Searching among crystals of two elements for a given elastic constant C44

Which of 13 crystals of two elements has an elastic constant C44 of 32.1 GPa, within 5.0 GPa? The elastic constant C44 is calculated with revTPSS in VASP, one candidate at a time. The table lists the volume per atom of each candidate from earlier calculations.

| candidate | structure | volume per atom (Å³) |
|---|---|---|
| Ge3As4 | P-43m | 23.2 |
| Si3Sn | P-4m2 | 23.4 |
| YSb | rock salt | 29.3 |
| PbSe | rock salt | 29.0 |
| CuCl | zinc blende | 19.2 |
| ScBi | rock salt | 26.6 |
| BeNi | CsCl type | 8.6 |
| GaNi | CsCl type | 11.8 |
| PbTe | rock salt | 34.2 |
| GeSn | zinc blende | 28.9 |
| RbF | rock salt | 23.0 |
| AlNi | CsCl type | 11.7 |
| InN | rock salt | 12.8 |

The choice is guided by earlier results for crystals of two elements: where the volume per atom is larger, values of elastic constant C44 are mostly lower.

1. For GaNi, the first candidate, the elastic constant C44 is 106.2 GPa.
2. This is more than the target, which points toward a larger volume per atom. Si3Sn, with 23.4 Å³, gives 54.9 GPa.
3. The last two results, joined by a straight line, suggest a volume per atom of about 28.6 Å³. Among the rest, GeSn (28.9 Å³) is nearest. It gives 36.8 GPa.

That meets the target of 32.1 GPa, and the search stops after three runs.